### Finding the pressure that gives Lu2GaPt8Sb (R3m) the density we want

Our goal here is a density of 17.249 g/cm³ for Lu2GaPt8Sb (R3m), within 0.080 g/cm³. We vary the pressure and calculate each setting with PBEsol in VASP. We can only run calculations at 0, 5, 10 and 20 GPa, so those are the settings we have to work with.

At 10 GPa, our first calculation gives 17.401 g/cm³.

Right now we are too high. Here the physics helps: pressure raises the density. That points us to 5 GPa, which gives 16.988 g/cm³. The results for the neighbouring settings 5 GPa and 10 GPa straddle 17.249 g/cm³, but neither comes within the tolerance. 10 GPa is the closer of the two and gives 17.401 g/cm³. Joining the two results with a straight line, we reach 17.249 g/cm³ at about 8.2 GPa.